# Target Young's modulus among crystals of two elements

The 12 crystals of two elements are searched for a Young's modulus of 122.72 GPa, within 9.00 GPa, by calculating one candidate at a time with PET-OMAD-S in UPET 0.3.1. Earlier calculations provide the volume per atom of every candidate, listed below.

\begin{tabular}{lrr}
\hline
candidate & structure & volume per atom (Å³) \\
\hline
YRh2 & cubic Laves & 17.149 \\
Si2Ge & P-3m1 & 20.792 \\
NbW & CsCl type & 16.532 \\
HfN & wurtzite & 14.348 \\
Mg2Ge & P4/nmm & 20.226 \\
CuRu & P4/mmm & 12.613 \\
HfAl & Cmcm & 18.544 \\
PtRu5 & P-6m2 & 13.588 \\
AgIr3 & P4/mmm & 14.695 \\
Ta2P3 & Pnma & 15.529 \\
AlRh & CsCl type & 13.095 \\
W2C & P-31m & 12.355 \\
\hline
\end{tabular}

The choice is guided by earlier results for crystals of two elements: where the volume per atom is larger, the Young's modulus is mostly lower. The search starts with YRh2, whose Young's modulus comes out as 179.94 GPa. To bring the value down, HfAl with a larger volume per atom (18.544 Å³) is calculated next: 198.70 GPa. The result for HfAl moved away from the target, against the rule of thumb, so volume per atom is not all that counts. The search goes on. Since the value is too high, the search moves to a larger volume per atom: Si2Ge (20.792 Å³), giving 118.08 GPa. With the result inside the tolerance of the target, this crystal is the one sought. The search took three runs.